The aim was to find which of 12 crystals of three elements had a volume per atom of 9.649 Å³, within 0.800 Å³. The volume per atom was calculated for one candidate at a time with PET-OMAD-S+D3(BJ) in UPET 0.3.1.

Each candidate's mean atomic mass, known beforehand, is given in the table below.

| candidate | structure | mean atomic mass (u) |
|---|---|---|
| Mo2Se3S | P-6m2 | 77 |
| GaAl3N4 | P3m1 | 26 |
| Mg2CdCl6 | C2/m | 42 |
| GeSn3O8 | P312 | 46 |
| AlIn2Sb3 | P3m1 | 104 |
| GaInAs2 | Pmn2_1 | 84 |
| SiGeO4 | Cmmm | 27 |
| CdTiO3 | R-3 | 42 |
| Sc2AlN3 | Immm | 26 |
| WMoS4 | Pmma | 68 |
| InAlSb2 | P-4m2 | 96 |
| H3C4N | P-1 | 8 |

Previous results for crystals of three elements indicated that the volume per atom mostly rose with the mean atomic mass, those with a higher mean atomic mass having a larger volume per atom. The search followed this.

The first candidate was Mo2Se3S, with a volume per atom of 18.037 Å³. Too high, so the search moved to a lower mean atomic mass, choosing GeSn3O8 at 46 u. It gave 21.354 Å³. Against the rule of thumb, GeSn3O8 took the result further from the target. The mean atomic mass was clearly not the only factor, and the search continued. Since the value exceeded the target, GaAl3N4, with its lower mean atomic mass of 26 u, was taken next, giving 10.508 Å³. The result was too high. Next came H3C4N, with a lower mean atomic mass of 8 u, which gave 9.701 Å³. The crystal sought had been found, after four runs.